The aim is to find the pressure at which SrZrO3 (cubic perovskite) has a mean nearest-neighbour distance of 2.252 Å to within 0.002 Å. Each run is a PBE calculation in Quantum ESPRESSO. Runs are restricted to 0, 2.5, 5 and 7.5 GPa, with no intermediate settings possible.

At 7.5 GPa, the first calculation yields 2.226 Å. The value so far is too low. Since pressure usually brings the atoms closer together, the next run uses 5 GPa, which gives 2.236 Å. By a linear estimate, the target lies at about 1.0 GPa. The next run uses 0 GPa, the nearest available, and gives 2.259 Å. A straight line through the last two runs reaches the target at about 1.5 GPa. The nearest available setting is 2.5 GPa, which gives 2.247 Å. No available setting reaches the target of 2.252 Å within the tolerance. The target lies between the results at the neighbouring settings 0 GPa and 2.5 GPa, but neither is close enough. The closest is 2.5 GPa, with 2.247 Å. A straight line between the two results reaches 2.252 Å at about 1.5 GPa.